## Reaching a wanted mean nearest-neighbour distance in ZrRe2 (P6_3/mmc): a scan of the share of Zr replaced by Ti

For ZrRe2 (P6_3/mmc), the share of Zr replaced by Ti is varied until the mean nearest-neighbour distance reaches 2.66 Å within 0.01 Å, with each run calculated by PBEsol in CP2K. The choice is limited to 0, 25, 50, 75 and 100 %, because runs were possible only at these settings.

A first run at 50 % results in 2.70 Å. The value is too high. Since a single run does not show the direction, a second run follows at 100 %, giving 2.66 Å. This meets the target within the tolerance, which ended the search.